## Which of the crystals that contain strontium has the wanted maximum zone-centre phonon frequency without LO shift

The target is a maximum zone-centre phonon frequency without LO shift of 476 cm⁻¹, within 20 cm⁻¹. There are 11 crystals that contain strontium to choose from. Each is calculated in turn with SevenNet-0+D3(BJ) in SevenNet.

Earlier calculations give the volume per atom of each candidate. The table lists these values.

| candidate | structure | volume per atom (Å³) |
|---|---|---|
| SrMgZrHfO6 | Pmm2 | 14.36 |
| Sr2I2O | Cmmm | 30.06 |
| SrLi3AlTe4 | P-43m | 30.27 |
| SrZrI2O2 | P4mm | 22.63 |
| SrSc2ZrO6 | P4/mmm | 12.69 |
| SrZr2PbO6 | Cmmm | 14.27 |
| SrCa2Zr2Nb2O12 | R-3m | 14.17 |
| Sr2ZrHfO6 | Amm2 | 14.31 |
| BaSrZr2O6 | Fm-3m | 14.86 |
| SrHf2PbO6 | P4/mmm | 14.04 |
| SrLi3ScTe4 | P-43m | 32.80 |

For crystals that contain strontium, earlier results link the volume per atom and the maximum zone-centre phonon frequency without LO shift. A larger volume per atom mostly means a lower maximum zone-centre phonon frequency without LO shift. The choice of candidates follows this rule.

1. The search begins with SrLi3AlTe4. Its maximum zone-centre phonon frequency without LO shift is 369 cm⁻¹.
2. Since the value is too low, we move to a smaller volume per atom. The candidate is Sr2I2O (30.06 Å³), which gives 343 cm⁻¹.
3. For Sr2I2O, the value moved away from the target. The rule of thumb fails here, and the volume per atom alone does not decide the result. The search continues. Since the value is too low, we move to a smaller volume per atom. The candidate is SrZrI2O2 (22.63 Å³), which gives 470 cm⁻¹.

This crystal is the one we looked for. The search ends here.